### Screening films with (11-20) faces for a chosen ionisation energy

Goal: among 12 films with (11-20) faces, find one whose ionisation energy is 4.543 eV within 0.050 eV. Calculations use PBEsol in VASP, one crystal at a time.

Earlier calculations give the band gap of each candidate. They are listed below.

```
candidate,crystal structure,film,band gap (eV)
NaBeAs(11-20),P6_3/mmc,5.7 Å,1.26
SrCa4S5(11-20),R-3m,8.1 Å,2.22
In2BiP(11-20),R3m,8.8 Å,0.63
ZnTe(11-20),wurtzite,10.7 Å,1.95
Zn2Cd2Te3Se(11-20),–,"9 Å, Se at the surface",1.44
Zn2TeS(11-20),R3m,4.0 Å,2.65
GaInSb2(11-20),P3m1,8.9 Å,0.90
AlGaPN(11-20),P3m1,5.3 Å,1.01
KSr2AsI2(11-20),P-6m2,6.7 Å,0.22
AlGa3Sb4(11-20),P3m1,4.3 Å,1.30
AlInSbN(11-20),P3m1,3.9 Å,1.49
AlN(11-20),wurtzite,7.8 Å,2.75
```

Earlier results for films with (11-20) faces show that a larger band gap mostly goes with a higher ionisation energy. This guides the choice. We calculate AlN(11-20) first and get 5.726 eV. Since the result is too high, the next candidate has a smaller band gap: AlInSbN(11-20), at 1.49 eV, giving 5.142 eV. This is too high, so we pick a crystal with a smaller band gap: GaInSb2(11-20), at 0.90 eV. It gives 4.783 eV. The linear estimate is a band gap of about 0.51 eV. The closest remaining candidate is In2BiP(11-20), at 0.63 eV, which gives 4.528 eV. This is the crystal we wanted. We stop here.